This search determines the biaxial strain in the (0001) plane that brings the volume per atom of SiGe (P6_3mc) to 20.760 Å³, within 0.070 Å³. Calculations use PBEsol and are performed in VASP. Runs are available only at the following settings: -4.5, -3, -1.5 and 0 %.

First run: setting 0 %, result 21.272 Å³. As stretching a crystal usually gives it more volume, a value that is too high indicates on which side to continue. The next run uses -3 % and yields 20.262 Å³.

A straight line through the two most recent results crosses the target at approximately -1.5 %. Calculated at -1.5 %: 20.767 Å³. This is within the tolerance, and the search ends.